### WSi2 (I4/mmm): adjusting thickness of a film with (110) faces to reach a chosen density of states near the Fermi level

Goal: find the thickness of a film with (110) faces at which the density of states near the Fermi level of WSi2 (I4/mmm) reaches 0.678 states/eV per atom, within 0.020 states/eV per atom. We run PBE calculations in CP2K. Before these calculations, another method, PBEsol, relaxes the crystal structures. The setup allows runs at 6.8, 11.3, 15.9 and 20.4 Å and at no other settings.

The run at 11.3 Å gives 0.459 states/eV per atom. Too low so far, and the direction is unclear from a single run. We add a run at 6.8 Å: 0.678 states/eV per atom. This is within the tolerance, so the search stops here.